## Determination of the pressure at which Zn2SeS (R3m) reaches a target band gap

Target: band gap of Zn2SeS (R3m) equal to 1.67 eV, tolerance 0.01 eV. Variable: pressure. Method: PBEsol+D3. Program: SIESTA 5.4.2. Structures used in these calculations had been relaxed with r2SCAN. Runs are available only at the following settings: 0, 1.5, 3 and 4.5 GPa.

Run 1, at 0 GPa: 1.58 eV. The first run used a setting at one end of the available range and gave a value below the target. Only settings on one side remain. The next run uses 3 GPa and gives 1.75 eV.

A straight line through the two most recent results crosses the target at approximately 1.6 GPa. Calculated at 1.5 GPa: 1.67 eV. The search is terminated: the tolerance is satisfied after three runs.